## Search for the strain along [100] under uniaxial stress that gives CoW2B2 (Immm) a target transverse strain

At which strain along [100] under uniaxial stress does CoW2B2 (Immm) have a transverse strain of 0.21 %? A deviation of up to 0.03 % is accepted. The search uses PET-OMAD-S calculations run in UPET. Only the settings -1, -0.5, +0.5 and +1 % are available for runs.

Run 1: +0.5 %. Result: -0.12 %. The last result was too low. It follows from physics that a crystal that is stretched in one direction usually shrinks across it. The search accordingly proceeds to -0.5 %. The run gives 0.15 %.

Moving on in the same direction, the next run is at -1 %. The result is 0.29 %. The search ends without a match. The target, 0.21 %, falls between the results for -1 % and -0.5 %. These two settings are adjacent. Neither lies within the tolerance. The best result is 0.15 %, obtained with -0.5 %. Interpolating linearly gives about -0.71 %.

The table that follows records each run of the procedure above in its order of execution.

| strain (%) | transverse strain (%) |
|---|---|
| 0.5 | -0.12 |
| -0.5 | 0.15 |
| -1 | 0.29 |